We search among 8 crystals of space group P3m1 for a crystal with a mean nearest-neighbour distance of 1.8807 Å, within 0.0400 Å. We calculate the mean nearest-neighbour distance for one candidate at a time with rVV10 in the unnamed plane-wave code.

For every candidate, the mean atomic mass is already known and appears in the table below.

| candidate | mean atomic mass (u) |
|---|---|
| MgTiGe2O5 | 33 |
| InB5PN5 | 22 |
| GaB5PN5 | 19 |
| AlB5PN5 | 15 |
| TiC | 30 |
| NbMoSe3S | 76 |
| TaSi2C3 | 46 |
| GaGe2SbTe5 | 108 |

We select candidates using earlier results for crystals of space group P3m1, in which a higher mean atomic mass mostly accompanies a larger mean nearest-neighbour distance.

The search begins with GaB5PN5, which yields 1.6509 Å.

A higher mean atomic mass should raise the result, so we calculate MgTiGe2O5, with 33 u, and find 1.9922 Å.

A linear estimate from the last two results places the target near a mean atomic mass of 28 u. The nearest remaining candidate, TiC with 30 u, yields 1.9175 Å.

This crystal is therefore the one we look for, and the search ends.